Of 13 crystals that contain zirconium, I want the one whose volume per atom is 21.52 Å³, within 0.50 Å³. Calculations with PET-MAD-S 1.6 in UPET are done for one candidate at a time. Here is the mean atomic mass of each candidate, known beforehand.

| candidate | structure | mean atomic mass (u) |
|---|---|---|
| ZrCuH6 | R-3m | 20.1 |
| ZrIn3 | Cu3Au type | 108.9 |
| ZrTi3N4 | Pm-3m | 36.4 |
| ZrTi | P-3m1 | 69.5 |
| Zr2TiTa5Si4 | Cmm2 | 104.0 |
| Zr2PdSb3 | P-4m2 | 109.0 |
| ZrGeSb | P4/nmm | 95.2 |
| Zr4C3N | Pm-3m | 51.9 |
| ZrSiGe2 | R3m | 66.1 |
| ZrTi2PdSi4 | Pm | 50.7 |
| ZrTiN2 | C2/m | 41.8 |
| ZrHf3C4 | P4/mmm | 84.3 |
| Zr3Hf2Si2N3 | Immm | 72.9 |

The choice is guided by earlier results for crystals that contain zirconium. In these, crystals with a higher mean atomic mass mostly also have a larger volume per atom. First candidate: ZrTiN2, with a volume per atom of 10.89 Å³. That is too low, so the next candidate should have a higher mean atomic mass: ZrGeSb, with 95.2 u. It gives 21.24 Å³. So this is the crystal that fits the target of 21.52 Å³. The search ends after two runs.